**Which share of In replaced by Al gives GaInP2 (Cm) the wanted band gap**

The question for GaInP2 (Cm) is which share of In replaced by Al gives a band gap of 1.462 eV within 0.020 eV. Runs with PBEsol in Quantum ESPRESSO settle it. We can run the calculation at 0, 33.3, 66.7 and 100 %, but not at any other setting.

A first run at 0 % yields 0.929 eV. Run one was made at the edge of the available settings. Its value was too low, which leaves settings on one side only. Setting 33.3 % comes next and gives 1.246 eV. From the last two runs, a linear estimate gives 56 %. At 66.7 %, the closest available setting, the result is 1.427 eV. The value moved toward the target without reaching it. At 100 %, further on, the result is 1.467 eV. The result is close enough to 1.462 eV, and no further runs are needed.